In this section I look for the strain along [001] under uniaxial stress that brings the uniaxial stress of Cs2Ni2I3Cl3 (Cm) to 0.32 GPa, within 0.03 GPa, with calculations done in VASP at the PBE level. Only the settings -1, -0.5, +0.5 and +1 % were available for the runs.

The first run, at +0.5 %, gives 0.16 GPa. It is known that more stretching needs more tensile stress. As the current value was too low, this pointed towards +1 %, and that run returned 0.31 GPa. This is close enough to the target of 0.32 GPa, so the search ended after two runs.